The task is to find the biaxial strain in the (110) plane that brings the minimum direct gap of C (Ia-3) to 2.60 eV, within 0.01 eV. Each run is an r2SCAN calculation in GPAW 26.7.0. Only the settings -2.4, -1.2, 0, +1.2 and +2.4 % are open to us.

The starting point is 0 %. There the value is 2.71 eV. Too high so far. We cannot yet tell which way to move. The second run, at +1.2 %, yields 2.73 eV. We moved in the wrong direction. The next setting, −1.2 %, lies on the other side. The result is 2.60 eV. This meets the target within the tolerance. The search took three runs.